Target substitution energy within point defects in crystals that contain silicon

Calculations with r2SCAN in GPAW, one candidate at a time, look for a substitution energy of −1.04 eV within 0.10 eV among 12 point defects in crystals that contain silicon.

Each candidate's change in volume per atom is already known from earlier calculations:

```
candidate	crystal structure	defect	change in volume (%)
Si4GeC	P3m1	Al-doped, cell of 24 atoms	-0.6
CoSi	P2_13	Sn-doped, cell of 32 atoms	2.8
Si5Ge2C3	Cm	P-doped, cell of 30 atoms	-0.3
Si3GeC2	I-4m2	P-doped, cell of 30 atoms	-0.9
Mg2Si	antifluorite	As-doped, cell of 24 atoms	0.0
Si3Ge3N8	R3	C-doped, cell of 28 atoms	1.2
Si2Ge3Sn	Pmn2_1	Al-doped, cell of 24 atoms	0.9
SiGe5	P3m1	P-doped, cell of 36 atoms	0.3
Si3N4	I-43d	C-doped, cell of 28 atoms	1.2
Si5Ge7	P3m1	B-doped, cell of 36 atoms	-2.5
Si7Ge	R3	Sb-doped, cell of 32 atoms	1.2
Si3Ge2	Cm	As-doped, cell of 30 atoms	0.3
```

The search is guided by earlier results for point defects in crystals that contain silicon: where the change in volume per atom is larger, the substitution energy is mostly higher as well.

1. Candidate 1 is P-doped SiGe5, with a substitution energy of 0.53 eV.
2. The value is above the target, so the next candidate has a smaller change in volume per atom. This is P-doped Si3GeC2 (−0.9 %), which gives −1.05 eV.

Match found after two runs: this crystal meets −1.04 eV within tolerance.